Which pressure gives YAl5N6 (P-3m1) a mean nearest-neighbour distance of 2.0465 Å, within 0.0020 Å? To find out, we calculate the mean nearest-neighbour distance with r2SCAN in VASP at several settings. The choice is restricted to 0, 4, 8 and 12 GPa, since these are the only settings at which a run can be made.

Our first calculation is made at 0 GPa. It gives 2.0770 Å. So far the value is too high. Physics gives a clear hint here: pressure usually brings the atoms closer together. Following that hint, we move to 8 GPa and obtain 2.0553 Å. Drawing a straight line through the last two results, we expect the target at roughly 11.2 GPa. We run at 12 GPa, the closest available setting, and obtain 2.0455 Å. That is close enough to the target of 2.0465 Å, so we stop.